The question is at which biaxial strain in the (110) plane the volume per atom of Li6MgF8 (Fm-3m) comes to 8.814 Å³, within 0.030 Å³. It was answered by calculations with PET-MAD-S 1.6 using UPET 0.3.1. Only the values -2, -1, 0, +1 and +2 % can be sampled in the calculations.

At 0 %, the first calculation yielded 8.958 Å³. The result up to this point was too high. This, together with the fact that stretching a crystal usually gives it more volume, led to -1 % being calculated next, and 8.825 Å³ was obtained. As this falls within the tolerance, no further settings were examined.